The aim is to find the biaxial strain in the (001) plane at which the density of SiGeN2O (Cc) reaches 3.57 g/cm³, within 0.02 g/cm³. This is determined with PBE calculations in VASP. Runs are available at -3, -1.5, 0, +1.5 and +3 % and at no intermediate or further settings.

The run at -3 % is the first and gives 3.86 g/cm³. So far the result is too high. From physics, stretching a crystal usually lowers its density. Accordingly, 0 % was run next, and it gave 3.65 g/cm³.

A linear estimate based on the last two runs gives +1.1 %. This is rounded to the nearest available setting, +1.5 %, which gives 3.56 g/cm³. This is within the tolerance, so the search ends after three runs.